**Finding the strain along [1-100] under uniaxial stress that gives InP (wurtzite) a target transverse strain**

The question here is at which strain along [1-100] under uniaxial stress the transverse strain of InP (wurtzite) reaches 0.23 %, within 0.05 %. We answer it with Vashishta calculations in LAMMPS 22 Jul 2025. The set of settings that can be run is fixed to -1.6, -0.8, +0.8 and +1.6 %.

To begin, we calculate at +0.8 %. The result is -0.21 %.
So far the value is too low, and a crystal that is stretched in one direction usually shrinks across it. That points to -0.8 % as the next setting, and it gives 0.22 %.
Since the value is within the tolerance, the workflow stops at this point.